## TiH2 (I4/mmm): finding the pressure that gives a chosen bulk modulus

I looked for the pressure at which TiH2 (I4/mmm) has a bulk modulus of 159.8 GPa, allowing 2.0 GPa either way, and used PET-OMAD-S in UPET for every run. The settings are limited to 0, 3, 6, 9 and 12 GPa, so any run has to use one of them.

At 0 GPa, the first run gave 138.9 GPa. The first run, made at the limit of the available settings, produced a value that was too low. All remaining candidates therefore lay on one side of it, and of these I took 3 GPa, which gave 159.8 GPa. Since this lies within the tolerance, no further runs were needed. The search took two runs in total.